## Search for a target volume per atom among crystals of space group P2/m

The aim is to identify, among 11 crystals of space group P2/m, a crystal whose volume per atom is 18.283 Å³ to within 0.400 Å³. Candidates are calculated one after another with LDA using SIESTA. The candidates and their known mean atomic mass are as follows.

| candidate | mean atomic mass (u) |
|---|---|
| PtSnSe2S2 | 89 |
| TaNb3O8 | 49 |
| TaNb3S8 | 60 |
| TaNb3Se8 | 91 |
| PtSnS4 | 74 |
| TiPtSe2S2 | 78 |
| HfPtSe2S2 | 99 |
| ZrPtSe2S2 | 85 |
| ZrMoCl4 | 55 |
| TiNbV2O8 | 31 |
| HfPtS4 | 84 |

For crystals of space group P2/m, earlier results indicate that mean atomic mass and volume per atom mostly rise together. Candidates with a higher mean atomic mass are therefore expected to have a larger volume per atom.

1. The first calculation, for HfPtS4, yields 18.899 Å³.
2. As the result exceeds the target, the next candidate should have a lower mean atomic mass. TiPtSe2S2, with 78 u, yields 19.367 Å³.
3. Against the guiding tendency, the value for TiPtSe2S2 is further from the target. The search continues, taking this into account, since the mean atomic mass is not decisive on its own. To bring the result down, a crystal with a lower mean atomic mass is chosen, namely PtSnS4 at 74 u, and it yields 19.095 Å³.
4. To bring the result down, a crystal with a lower mean atomic mass is chosen, namely TaNb3S8 at 60 u, and it yields 18.291 Å³.

As the result falls within the tolerance, this crystal is the one the search was for.